**Adjusting pressure to obtain a given volume per atom for KHf2BiO6 (Amm2)**

Using VASP 6.6.1 with PBEsol, I determine at which pressure the volume per atom of KHf2BiO6 (Amm2) is 12.833 Å³, to within 0.060 Å³. The set of settings I can compute is fixed to 0, 5, 10 and 15 GPa, and no other setting can be checked.

I begin with a run at 0 GPa and obtain 13.919 Å³. So far the value is too high. It is known that pressure lowers the volume per atom. I therefore choose 5 GPa as the next setting and obtain 13.493 Å³. Drawing a straight line through the last two runs puts the target at roughly 12.7 GPa. I take 15 GPa, the nearest available, and get 12.807 Å³. With this the target is met, and I close the search after three runs.